# Finding the strain along [010] under uniaxial stress at which Zn3SeS2 (C222) reaches a target minimum direct gap

To locate the strain along [010] under uniaxial stress at which Zn3SeS2 (C222) attains a minimum direct gap of 1.03 eV within 0.01 eV, we performed PBE+D4 calculations in CP2K 2026.2 at several settings. Before these calculations, the crystal structures had been relaxed with PBE. The setup permits computations at -2.4, -1.2, 0, +1.2 and +2.4 %, and no further settings are included in the series.

The search opens with a run at 0 %, which gives 1.00 eV. This value is too low, and since a single run does not show which way to go, a second run is made at +1.2 %. It gives 0.95 eV.

The linear estimate from the last two runs places the target at roughly -0.7 %, so the next run is made at -1.2 %, the nearest setting available. It gives 1.03 eV. This lies within the tolerance around the target of 1.03 eV, so the search ends here after three runs.

All calculations made in the course of this search appear in the table below, in the order in which they were run.

```json
[
  {"strain (%)": 0, "minimum direct gap (eV)": 1.00},
  {"strain (%)": 1.2, "minimum direct gap (eV)": 0.95},
  {"strain (%)": -1.2, "minimum direct gap (eV)": 1.03}
]
```